Search over pressure for a target lattice parameter a of GePb3C2 (Cmc2_1)

Calculations (PBEsol, VASP) are used to find at which pressure the lattice parameter a of GePb3C2 (Cmc2_1) equals 3.49 Å, to within 0.01 Å. The available settings are limited to 0, 2, 4 and 8 GPa.

At 0 GPa, 3.65 Å is obtained.

Result so far: too high. It is known that pressure usually shortens the lattice parameters. Accordingly, 4 GPa was run next and gave 3.56 Å.

The last two runs, joined by a straight line, put the target near 7.1 GPa. At 8 GPa, the nearest available setting, 3.49 Å is obtained.

This meets the target of 3.49 Å within the tolerance. No further runs were made.